For Hf2TiS6 (single layer), the biaxial strain in its plane is sought that gives a minimum direct gap of 0.52 eV to within 0.01 eV. Each setting is evaluated with PBEsol in VASP. Because the runs were restricted to -1.5, -0.75, 0, +0.75 and +1.5 %, intermediate settings are not considered here.

The search begins at +1.5 %, where the result is 0.63 eV. Because the opening run at the extreme end of the range already produced a value above the target, the search could move in one direction only. At 0 % the result was 0.52 eV. In total two runs were needed, as this result falls within the tolerance.